### A crystal with a chosen maximum zone-centre phonon frequency without LO shift among crystals of three elements

You wanted to know which of the 12 crystals of three elements has a maximum zone-centre phonon frequency without LO shift of 135.84 cm⁻¹, within 20.00 cm⁻¹. Since the maximum zone-centre phonon frequency without LO shift has to be calculated for one candidate at a time, I ran them one after another with PET-OMAD-S in UPET.

The following table gives the mean nearest-neighbour distance of all the candidates, as found in earlier calculations.

| candidate | mean nearest-neighbour distance (Å) |
|---|---|
| Ru4Si3Sn (R3) | 2.4323 |
| TaW2Mo (Cmm2) | 2.7207 |
| Ta3Si5C8 (P-4) | 1.9365 |
| Cs2PdBr6 (Fm-3m) | 2.7570 |
| Al5B2As7 (R3m) | 2.2907 |
| MgZnAg2 (Heusler) | 2.7607 |
| Al2PN (R-3m) | 2.2168 |
| SrCuP (P6_3/mmc) | 2.6141 |
| Pb2SeS (Pmm2) | 2.9787 |
| YMo4N5 (P4/mmm) | 1.9353 |
| Na2Zn3Te4 (P-43m) | 2.7659 |
| GeSb2Se4 (I-4m2) | 2.7795 |

The choice was guided by earlier results for crystals of three elements, where those with a larger mean nearest-neighbour distance mostly have a lower maximum zone-centre phonon frequency without LO shift.

For Ta3Si5C8, the first one I calculated, the result was 794.43 cm⁻¹. That is too high, so next I took a crystal with a larger mean nearest-neighbour distance: Pb2SeS, whose mean nearest-neighbour distance is 2.9787 Å. It gave 89.69 cm⁻¹. Being too low, the result pointed to a crystal with a smaller mean nearest-neighbour distance. That was GeSb2Se4, at 2.7795 Å, with a result of 148.33 cm⁻¹. That makes this crystal the one being looked for, and the search stops here.